Which of 9 films with (0001) faces that contain cobalt has a net spin moment per atom of 0.40 μB, within 0.07 μB? To find out, we calculate the net spin moment per atom with PBE in VASP, one candidate at a time.

The table below collects the mean nearest-neighbour distance of each candidate, taken from earlier calculations.

| candidate | crystal structure | film | mean nearest-neighbour distance (Å) |
|---|---|---|---|
| FeCo2(0001) | CdI2 type | 12.3 Å | 2.490 |
| CoNiRe6(0001) | – | 9 Å, Co at the surface | 2.589 |
| Co5Ir2(0001) | – | 14 Å, Ir at the surface | 2.477 |
| CoCu2(0001) | P-3m1 | 6.3 Å | 2.520 |
| Ti2Co(0001) | – | 14 Å, Co at the surface | 2.554 |
| Al3Co2(0001) | – | 12 Å, Co at the surface | 2.491 |
| Co2Ag(0001) | – | 7 Å, Co at the surface | 2.721 |
| Fe3Co2(0001) | R-3m | 8.2 Å | 2.363 |
| Fe4CoNi2(0001) | R-3m | 17.2 Å | 2.388 |

The choice is guided by a pattern seen earlier in films with (0001) faces that contain cobalt. Those whose mean nearest-neighbour distance is larger mostly have a smaller net spin moment per atom.

The first candidate is CoNiRe6(0001), with a net spin moment per atom of 0.07 μB. The result is below the target, so we turn to a crystal with a smaller mean nearest-neighbour distance, namely Ti2Co(0001) (2.554 Å), which gives 0.38 μB. So this is the crystal we set out to find, and it took two runs to get there.